The density of crystals that contain oxygen and the search for a target value

This part of the report searches 14 crystals that contain oxygen for one with a density of 4.48 g/cm³, within 0.20 g/cm³, and the density of each candidate is calculated in turn with r2SCAN+SOC in the unnamed plane-wave code. The table below lists the known mean atomic mass of all the candidates.

| candidate | mean atomic mass (u) |
|---|---|
| ZrO2 (P4_2/nmc) | 41.1 |
| SrBiIO2 (Cmcm) | 91.1 |
| NaTaO3 (cubic perovskite) | 50.4 |
| Sr2TiO4 (I4/mmm) | 41.0 |
| Li2NbBiO6 (P4/m) | 41.2 |
| BaTiO3 (P4mm) | 46.6 |
| TiO2 (Pbca) | 26.6 |
| ZrHf3O8 (I-42m) | 62.9 |
| TiSnPb2O6 (Fm-3m) | 67.7 |
| IrO2 (rutile) | 74.7 |
| BaTiO3 (R-3) | 46.6 |
| Lu2O3 (R3m) | 79.6 |
| BaSrHfSnO6 (Pmmm) | 61.8 |
| HfSiO4 (F-43m) | 45.1 |

Earlier results for crystals that contain oxygen show that those with a higher mean atomic mass mostly also have a higher density, and this trend was used to guide the choice of candidates. I started with BaSrHfSnO6, and its density comes out as 7.34 g/cm³. Since the result is too high, I chose a crystal with a lower mean atomic mass next, namely Sr2TiO4 (41.0 u), and it gives 5.01 g/cm³. As this is too high, a crystal with a lower mean atomic mass was needed, so TiO2 (mean atomic mass of 26.6 u) came next and gave 4.12 g/cm³. Over three runs, no crystal with the desired properties turned up. According to the guiding rule and the values computed along the way, the mean atomic mass of the wanted crystal ought to lie between 26.6 u and 41.0 u, but none of the remaining candidates does. The nearest value we reached was TiO2's, at 4.12 g/cm³.